**Search over pressure for the target band gap of Y2GaInO6 (R3)**

For Y2GaInO6 (R3), we vary the pressure and calculate the band gap with LAK in VASP until it meets 3.92 eV, within 0.02 eV. We can run calculations only at 0, 4, 8, 12 and 16 GPa.

At 0 GPa, the first calculation yields 3.54 eV.

The opening run at the extreme setting falls short of the target. This leaves settings on one side only, and 4 GPa comes next, with a result of 3.67 eV.

A straight line through the two latest results meets the target near 11.7 GPa, so the next run uses 12 GPa and returns 3.85 eV.

A straight line through the last two runs reaches the target at about 15.1 GPa. The nearest available setting is 16 GPa, which gives 3.93 eV.

The result matches the target of 3.92 eV within the tolerance, and the search stops after four runs.